For TaCu3S4 (P-43m), we look for the share of S replaced by Se at which the band gap equals 1.81 eV within a tolerance of 0.02 eV. The answer is found by running rev-vdW-DF2 calculations in CP2K at several settings. The geometries come from an earlier relaxation with r2SCAN and were kept as they were for the present calculations. Calculations in this data set can be run only at 0, 25, 50, 75 and 100 %, and no intermediate settings are available.

A first calculation at 100 % returns 1.61 eV. The search began at one end of the settings, where the result turned out too low. Only one direction was left open after that, and the following run, at 50 %, gave 1.71 eV. The previous step was in the right direction but too small. A run further on, at 25 %, returns 1.82 eV. The result falls within the tolerance around the target 1.81 eV, which ended the search after three runs.